# Screening films that contain lead for a target electron affinity

One candidate at a time, the electron affinity of 12 films that contain lead is calculated with PBEsol in VASP until one comes to 4.097 eV within 0.040 eV.

Earlier calculations supply the band gap for the candidates, tabulated here.

```
candidate	crystal structure	film	band gap (eV)
PbGeO3(001)	C2/m	20.1 Å	1.21
Pb2TeSe(110)	Pmc2_1	9.5 Å	0.36
Pb2SeS(100)	P4/nmm	4.2 Å	1.60
Pb3SeS2(110)	I4/mmm	6.0 Å	1.35
PbF2(001)	P2_12_12_1	12.1 Å	4.17
SnPbTeS(11-20)	R3m	8.6 Å	0.81
Pb5Se3S2(100)	I4/mmm	4.3 Å	1.56
CdPbSeS(11-20)	R3m	6.1 Å	2.00
Sn2PbO3(010)	P2_1/m	7.9 Å	0.94
SnPbTe2(11-20)	R-3m	4.5 Å	0.81
Pb5Te2Se2S(11-20)	R3m	8.8 Å	0.98
SnPbTeSe(11-20)	R3m	8.7 Å	0.71
```

Earlier results for films that contain lead show that those with a larger band gap mostly have a smaller electron affinity, which guides the choice.

1. The search starts with SnPbTeSe(11-20), which gives 3.898 eV.
2. The result falls short, so a smaller band gap is tried: Pb2TeSe(110), at 0.36 eV, gives 4.101 eV.

This crystal is the one sought, and the search ends.